For TiCoSb (half-Heusler), we search for the biaxial strain in the (111) plane at which the density equals 7.48 g/cm³ within 0.01 g/cm³. All runs use LAK in VASP 6.6.1. Only -3, -2, -1 and 0 % are available as settings for the runs.

A first run at 0 % returns 7.30 g/cm³. The current result is too low. We use the fact that stretching a crystal usually lowers its density and choose −1 % as the next setting. This run gives 7.39 g/cm³. A straight line through the last two runs reaches the target at about −2.0 %. The nearest available setting, −2 %, gives 7.48 g/cm³. That is close enough to the target 7.48 g/cm³, and the search ends. It takes three runs in total.